### Among films that contain magnesium, a crystal with the wanted ionisation energy

We search 10 films that contain magnesium for an ionisation energy of 5.7 eV, within 0.1 eV, and calculate the ionisation energy for one candidate at a time with revTPSS in VASP 6.6.1. The calculations use crystal structures that we relax beforehand with PBEsol. From earlier calculations, I already know the band gap of every candidate:

```
candidate        crystal structure                     film  band gap (eV)
MgO(001)                         –   8 Å, Mg at the surface           3.80
Mg2SnO4(100)                  Pbam                    7.8 Å           1.95
Mg2SiSnO6(100)                   –  10 Å, Sn at the surface           2.51
MgHgTeSe(11-20)               P3m1                    6.7 Å           1.73
Mg2BrCl3(11-20)              P-6m2                   10.8 Å           3.44
MgTa2O6(100)              P4_2/mnm                    9.5 Å           3.45
MgSiO3(100)                      –  10 Å, Si at the surface           3.40
KMgAs(11-20)                P6_3mc                    4.5 Å           1.24
MgSnO3(0001)                   R-3                   18.8 Å           3.00
MgZnO2(001)                      –   8 Å, Zn at the surface           1.46
```

To choose the next candidate, I rely on earlier results for films that contain magnesium: those with a larger band gap mostly have a higher ionisation energy.

Our first calculation treats Mg2SiSnO6(100) and gives an ionisation energy of 6.4 eV. To bring the result down, we look for a crystal with a smaller band gap. Mg2SnO4(100), at 1.95 eV, gives 6.5 eV. With Mg2SnO4(100), the result moves the wrong way, contrary to the rule of thumb. This shows that more than the band gap matters, so we keep searching. Since the last value is too high, the next candidate is MgZnO2(001), with a smaller band gap of 1.46 eV. We obtain 4.9 eV. The last two results suggest, by a straight line, a band gap of about 1.71 eV for the target. Among the candidates left, MgHgTeSe(11-20) (1.73 eV) is nearest, and its result is 5.7 eV. The result falls within the tolerance, so this is the crystal the search is after.